The volume per atom of AlGaO3 (R32) as a function of the biaxial strain in the (0001) plane

The target is a volume per atom of 9.28 Å³ for AlGaO3 (R32), with a tolerance of 0.03 Å³. The setting to be varied is the biaxial strain in the (0001) plane. All runs use PBEsol in Quantum ESPRESSO 7.5. Only the settings -2, -1, 0, +1 and +2 % can be computed. Values between them are not available.

We begin at 0 %. The result is 9.16 Å³. So far the result is too low. It is known that stretching a crystal usually gives it more volume. The search therefore moves to +1 %. The value there is 9.28 Å³. The result is close enough to 9.28 Å³. The search is complete after two runs.